The goal was to find, among 15 crystals that contain niobium, a crystal with a bulk modulus of 328.5 GPa, give or take 9.0 GPa. Candidates were calculated one by one with MACE-MPA-0 in MACE.

The table below shows the volume per atom for every candidate, taken from earlier calculations.

| candidate | structure | volume per atom (Å³) |
|---|---|---|
| TaNb5N6 | P-6 | 11.497 |
| BaSr2Nb3O9 | P-3m1 | 13.811 |
| TiNbO4 | P2_1/c | 11.557 |
| NbMo7N8 | P3m1 | 10.110 |
| NbAl5Rh4 | P4/mmm | 14.131 |
| BaNbAsO6 | P312 | 15.370 |
| HfTiNb2N4 | Pmm2 | 10.678 |
| ZrHfTiNbO8 | Pmmm | 12.299 |
| NbNiSi | P4_2/mmc | 15.343 |
| NbW | Cmmm | 17.007 |
| ScHf2Nb | Pmm2 | 21.357 |
| ScHf2NbO8 | Cmm2 | 12.530 |
| TiNbN2 | Pmm2 | 10.369 |
| TiNbAl2Co8 | R3m | 12.321 |
| Nb2MnB2 | P4/mbm | 11.355 |

Earlier results for crystals that contain niobium showed that those with a larger volume per atom mostly had a lower bulk modulus, and this guided the choice. The search began with ScHf2Nb, which gave 112.0 GPa. That was too low, so the next candidate had a smaller volume per atom: NbAl5Rh4, with 14.131 Å³. It gave 188.6 GPa. With the result too low, the next pick was NbMo7N8, whose volume per atom was smaller at 10.110 Å³. It gave 366.4 GPa. The last two points, on a straight line, placed the target at a volume per atom of about 10.967 Å³. Among those left, HfTiNb2N4 with 10.678 Å³ came closest. Its result was 300.2 GPa. Too low, and the search moved to a smaller volume per atom, choosing TiNbN2 (10.369 Å³), which gave 330.8 GPa. That was close enough to 328.5 GPa, so this crystal was the one the search had been looking for. It took five runs.